The aim was to find the share of Si replaced by Ge at which the maximum zone-centre vibration frequency of SiC (zinc blende) reached 746.78 cm⁻¹, within 3.00 cm⁻¹. Calculations with PBEsol in VASP were used to answer this. Calculations could be carried out only at 0, 25, 50, 75 and 100 %.

The search began at 0 %, which gave 812.39 cm⁻¹. A value that was too high came from the first run, which had used the setting at the end of the range. The search therefore continued with 50 % on the only side left, and this run gave 790.75 cm⁻¹.

The change was in the right direction but too small. A run further on, at 75 %, gave 775.80 cm⁻¹. Since the last step had not gone far enough, the next run went on to 100 %. It gave 747.00 cm⁻¹. This met the tolerance, and no further runs were needed. In total, four runs were made.